## Selecting from selenium vacancies in crystals that contain sulfur by defect formation energy

Using PBE in the unnamed code, the defect formation energy is calculated for candidates from 12 selenium vacancies in crystals that contain sulfur in turn until one lies within 0.1 eV of 2.6 eV.

For each candidate, the maximum shift of a host atom from earlier calculations is given below.

| candidate | crystal structure | defect | max. shift of a host atom (Å) |
|---|---|---|---|
| ZnCd3Se3S | R3m | Se vacancy, cell of 31 atoms | 0.7 |
| TiSeS | – | Se vacancy, sheet, cell of 35 atoms | 0.4 |
| ZnHg2SeS2 | P3m1 | Se vacancy, cell of 23 atoms | 0.6 |
| Cd4SeS3 | Pmm2 | Se vacancy, cell of 31 atoms | 0.7 |
| TaSn2Se3S3 | – | Se vacancy (site 1 of 3), sheet, cell of 26 atoms | 0.7 |
| PtSn2Se3S3 | – | Se vacancy (site 1 of 3), sheet, cell of 26 atoms | 0.6 |
| Tl3AsSe2S | Cm | Se vacancy, cell of 27 atoms | 0.7 |
| MgZnSeS | P3m1 | Se vacancy (next to 1 Mg and 3 Zn), cell of 47 atoms | 0.8 |
| Cd8TeSe3S4 | Pm | Se vacancy (site 1 of 3), cell of 31 atoms | 0.8 |
| GaCuSeS | Cc | Se vacancy, +0.75% biaxial strain in the (001) plane, cell of 31 atoms | 0.6 |
| ZrSnSe2S2 | – | Se vacancy, sheet, cell of 35 atoms | 0.4 |
| Zn4SeS3 | Amm2 | Se vacancy, cell of 47 atoms | 0.7 |

Among selenium vacancies in crystals that contain sulfur, a larger maximum shift of a host atom has mostly gone with a higher defect formation energy in earlier results. The choice of candidates follows this trend.

The search starts with the Se vacancy in GaCuSeS, which gives 2.3 eV. The value falls short of the target, so the search moves to a larger maximum shift of a host atom. The Se vacancy in ZnCd3Se3S, at 0.7 Å, gives 2.5 eV. The value falls inside the tolerance. This is the crystal the search was for.